Searching crystals that contain sulfur for a given transverse speed of sound

We search 9 crystals that contain sulfur for a transverse speed of sound of 2.469 km/s, allowing 0.030 km/s. The candidates are calculated one after another with PBE+D3(BJ), using GPAW.

Earlier calculations give the volume per atom of each candidate, as listed in the table below.

```
candidate  structure  volume per atom (Å³)
CdS        rock salt                 19.83
HfS2           I-42d                 27.17
SnS2           I-42d                 26.34
HfS2            Pa-3                 20.27
SnS2           Fd-3m                 23.02
CdS         wurtzite                 24.95
GeS2           I-42d                 23.00
LiBiSCl2        Cmcm                 21.37
GaCuS2        P4/mmm                 15.52
```

Earlier results for crystals that contain sulfur show that those with a larger volume per atom mostly have a lower transverse speed of sound. This guides the choice.

Our first choice is HfS2 (I-42d), and its transverse speed of sound is 1.336 km/s.

The value falls short of the target, which points to a crystal with a smaller volume per atom. CdS (rock salt) has 19.83 Å³, and its calculation gives 2.514 km/s.

A linear estimate based on the last two results points to a volume per atom of about 20.11 Å³. We take HfS2 (Pa-3), whose volume per atom of 20.27 Å³ is closest among those left, and get 2.474 km/s.

Since this result lies within the tolerance, this crystal is the one sought.